The question here is which pressure brings the lattice parameter a of SnSiO4 (C2) to 4.9150 Å, within 0.0200 Å. We answer it with PBE calculations in VASP. Results can be obtained for 0, 1.5, 3 and 4.5 GPa and nothing in between.

The search opens at 0 GPa, with a result of 5.3196 Å. With the current value too high, we can use a simple physical fact. Pressure usually shortens the lattice parameters. Following this, the search moves to 3 GPa and obtains 5.0133 Å.

The last two runs, joined by a straight line, reach the target at roughly 4.0 GPa. So the next run is at 4.5 GPa, the nearest setting available, giving 4.9033 Å. With this result inside the tolerance, the search is complete after three runs.

All of the runs mentioned so far are collected below, in the order they were done.

```
pressure (GPa),a (Å)
0,5.3196
3,5.0133
4.5,4.9033
```